We want to know at which share of Co replaced by Ni the volume per atom of Co3RhRu (Cm) reaches 12.395 Å³, within 0.030 Å³. We answer this with r2SCAN calculations in VASP. Runs are available at 0, 33.3, 66.7 and 100 % and at no other settings.

The search opens with a run at 33.3 %, which gives 12.141 Å³. Since the result is below the target and one run gives no direction, we add a run at 66.7 %, which yields 12.127 Å³. The result went in the wrong direction, so we turn around to 0 %, which gives 12.397 Å³. This is within the tolerance, so the search is complete.